At which strain along [001] under uniaxial stress does the density of NbNi3 (I4/mmm) come to 9.20 g/cm³, within 0.01 g/cm³? This is found out here by a series of calculations with r2SCAN, carried out in VASP 6.6.1. It should be kept in mind that runs are possible at -2, -1, 0, +1 and +2 % and at no other settings.

First, the calculation is run at 0 %, giving 9.27 g/cm³.

So far the result is too high. It is known that stretching a crystal usually lowers its density. Accordingly, +2 % is tried next, and 9.20 g/cm³ is obtained.

The target is reached at +2 % with 9.20 g/cm³, and no further runs are needed.